Calculations with LDA in GPAW were made to find at which biaxial strain in the (001) plane the strain normal to the plane of TiTa2NbC4 (Cmmm) would come to -0.4 %, with a tolerance of 0.1 %. Only the settings -1.6, -0.8, +0.8 and +1.6 % were open to calculation.

At -1.6 %, the first calculation yielded 1.0 %.

So far the result had been too high. It is known that a crystal that is stretched in a plane usually gets thinner across it. The search therefore moved to +0.8 %, and this gave -0.5 %. This result met the target of -0.4 % within the tolerance, which ended the search after two runs.